The goal is a transverse strain of 1.31 % for ZnS (P6_3mc), with a tolerance of 0.10 %, and the setting we vary is the strain along [11-20] under uniaxial stress. Each run is a Stillinger-Weber calculation in LAMMPS 22 Jul 2025. Runs exist for -3, -1.5, +1.5 and +3 %. Those are the only settings we can pick from.

The first run, at +1.5 %, gives −0.53 %.

The current value is too low. It is known that a crystal that is stretched in one direction usually shrinks across it. Following that, the next setting is −3 %, with a result of 1.25 %.

That is within the tolerance, so the search ends here, after two runs.